Which of 14 crystals of four elements has an effective hole mass of 2.317 mₑ, within 0.080 mₑ? The effective hole mass is calculated for one candidate at a time with r2SCAN in VASP 6.6.1. Structure relaxation was done separately, with LDA, before these calculations. The table lists the band gap of every candidate, taken from earlier calculations.

```
candidate,structure,band gap (eV)
YSc2AlN4,Pmmm,0.584
Li3Hg2SbO6,C2/m,1.111
Al2Cd3SiO8,Cm,1.514
Na2TeH2O,Pm,1.529
YScAlN3,Imm2,0.940
TaMnAlCo,F-43m,0.472
SnPbBi2O6,R3,2.478
YScAl2N4,P2/m,1.020
ScInSi2O7,C2,4.467
AlGaSbAs,P3m1,0.831
LaSc2BiO6,P-3m1,1.758
HfTiPb2O6,P4/m,2.508
NbAlPb2O6,Pmm2,1.671
MgZnSn2O6,R3,2.866
```

In earlier results for crystals of four elements, the effective hole mass is mostly larger when the band gap is larger. This is used to choose the next candidate.

1. For AlGaSbAs, the first candidate, the effective hole mass comes out as 0.185 mₑ.
2. The value is below the target, so MgZnSn2O6 comes next. Its band gap, 2.866 eV, is larger, and its result is 1.978 mₑ.
3. To bring the value up, ScInSi2O7 is taken next, with a larger band gap of 4.467 eV. It gives 2.268 mₑ.

It matches the target of 2.317 mₑ. Search complete after three runs.